The question is which pressure gives Ba3Ti2SnO9 (P4/mmm) a lattice parameter c of 12.026 Å, to within 0.010 Å, and it is answered by PBE calculations in GPAW. Here the available settings are 0, 4, 8 and 12 GPa, and results exist for no others.

Starting at 0 GPa, the result is 12.209 Å.

As the value we have is too high, we use the fact that pressure usually shortens the lattice parameters to decide where to go next. This points to 4 GPa, for which the calculation gives 12.110 Å.

Drawing a straight line through the last two results, we expect the target near 7.4 GPa. We therefore run at 8 GPa, the closest available setting, and obtain 12.023 Å.

The result agrees with 12.026 Å to within the tolerance, and no further runs are needed.